The aim is to find, among 15 crystals of four elements, one with a density of 5.07 g/cm³ within 0.30 g/cm³. Candidates are calculated one after the other with PBEsol in VASP. For all candidates, the mean atomic mass is known in advance:

| candidate | mean atomic mass (u) |
|---|---|
| ZnAlFe2Co4 (P4/mmm) | 55 |
| ZrTiTa2Si4 (Pm) | 77 |
| CaH12I2O6 (P321) | 19 |
| ZrRuPb2O6 (Fm-3m) | 70 |
| MgBeHgS3 (P3m1) | 55 |
| Si2SnPbO8 (Imm2) | 43 |
| MnCo2Ni4Pt (I4/mmm) | 75 |
| TiMo2CN2 (P-6m2) | 47 |
| Ta2Mo2CN3 (C2/m) | 76 |
| Sr4Li4Al3Sn (P3m1) | 48 |
| Ta4NbCr3C4 (Pm) | 85 |
| MgMoPb2O6 (I4/m) | 63 |
| ZnHg2TeSe2 (Immm) | 125 |
| ZrTiGe2O6 (Fm-3m) | 38 |
| ZnCdNi4O8 (F-43m) | 39 |

The choice is guided by earlier results for crystals of four elements, in which a higher mean atomic mass mostly coincides with a higher density.

For the first candidate, TiMo2CN2, the density comes out as 7.88 g/cm³. Above the target, the search moves to a lower mean atomic mass and takes CaH12I2O6 (19 u). This gives 2.72 g/cm³. From a straight line through the two latest results, the target corresponds to a mean atomic mass of roughly 32 u. Among the remaining crystals, ZrTiGe2O6 (38 u) is closest. Its result is 5.08 g/cm³. This crystal meets the target of 5.07 g/cm³ within the tolerance, and the search stops.